Let me now determine at which strain along [110] under uniaxial stress the transverse strain of In5Bi3 (I4/mcm) equals 0.35 % to within 0.07 %. I calculate it with PBE, running GPAW. For this question I work with the settings -1.5, -0.75, +0.75 and +1.5 % only, because those are the ones at which a run can be done.

At −1.5 % I obtain 0.70 %. Since the value is too high and a crystal that is stretched in one direction usually shrinks across it, I shift to −0.75 %. The result there is 0.32 %. That is within the tolerance, so I stop here.